**Exercise: tuning the mean nearest-neighbour distance of AlNi (CsCl type) through the biaxial strain in the (001) plane**

Our target is a mean nearest-neighbour distance of 2.510 Å for AlNi (CsCl type), with a tolerance of 0.001 Å. The quantity to vary is the biaxial strain in the (001) plane. Calculations are done with PET-OMat-S in UPET. The calculations are limited to the settings -1.5, -0.75, 0, +0.75 and +1.5 %.

At 0 %, the calculation gives 2.499 Å. The value so far is too low. We know that stretching a crystal usually moves its atoms apart. This tells us which side to search. The next setting is +0.75 %, and it gives 2.504 Å. A straight line through the last two runs reaches the target at about +1.65 %. The nearest available setting is +1.5 %. It gives 2.509 Å. This lies within the tolerance, so we are done.